The share of Al replaced by Ga at which the volume per atom of LuAlO3 (R32) attains 11.72 Å³, within 0.04 Å³, was located by means of MACE-MPA-0 calculations in MACE. Runs are available at 0, 25, 50, 75 and 100 % and at no other settings.

An initial calculation at 25 % returned 11.30 Å³. The value is too low, and one point alone does not indicate the direction of the trend. A second run at 0 % gave 11.12 Å³. From a linear estimate through the last two runs, the target should be reached at roughly 83 %. At 75 %, the closest accessible setting, the value was 11.64 Å³. As the shift was in the right sense but too small, the search continued to 100 %, where the value was 11.82 Å³. No setting met the tolerance. The target of 11.72 Å³ lies between the results for 75 % and 100 %, which are neighbouring settings, but neither result is close enough. The nearer of the two is 75 %, with 11.64 Å³, and linear interpolation between them places the target at about 86 %.